## Matching a wanted maximum gap near the Fermi level within a set of point defects in crystals that contain silver

We now ask which of 11 point defects in crystals that contain silver has a maximum gap near the Fermi level of 2.12 eV, within 0.07 eV. The maximum gap near the Fermi level is calculated with HSE06 in the unnamed code, one candidate at a time. For reference, we list the distance to the site's neighbours of each candidate. These values come from earlier calculations.

| candidate | crystal structure | defect | mean distance to neighbours (Å) |
|---|---|---|---|
| CdAg2GeTe4 | I-42m | Sn-doped, cell of 32 atoms | 2.77 |
| Ag2SO3 | P2_1/c | Sb-doped, cell of 48 atoms | 1.92 |
| In5AgSe4S4 | P-42m | Al-doped, cell of 28 atoms | 2.36 |
| GaCd2AgTe4 | I-42m | Ge-doped, cell of 32 atoms | 2.74 |
| Ag2SiTe3 | Cmc2_1 | Hg-doped, cell of 36 atoms | 2.88 |
| AgGaS2 | I-42d | Pb-doped, cell of 64 atoms | 2.64 |
| ZnAg2SiO4 | Pc | Cd-doped, cell of 32 atoms | 2.15 |
| CdCuAgSiSe4 | I-4 | Zn-doped, cell of 32 atoms | 2.56 |
| Mg2AlAgS4 | I-42m | Zn-doped, cell of 40 atoms | 2.37 |
| GaAgSe2 | I-42d | Cl-doped, cell of 32 atoms | 2.80 |
| CdAg2GeTe2Se2 | C2 | Mg-doped, cell of 32 atoms | 2.70 |

Among point defects in crystals that contain silver, a larger distance to the site's neighbours has mostly gone together with a smaller maximum gap near the Fermi level in earlier results. This helps us decide which candidate to try next.

1. The calculation for Sb-doped Ag2SO3 comes first and gives 2.36 eV.
2. Since the value is too high, the next candidate should have a larger distance to the site's neighbours. We take Cd-doped ZnAg2SiO4, with 2.15 Å, which gives 2.08 eV.

With this, the target of 2.12 eV is met, and the search among the crystals ends.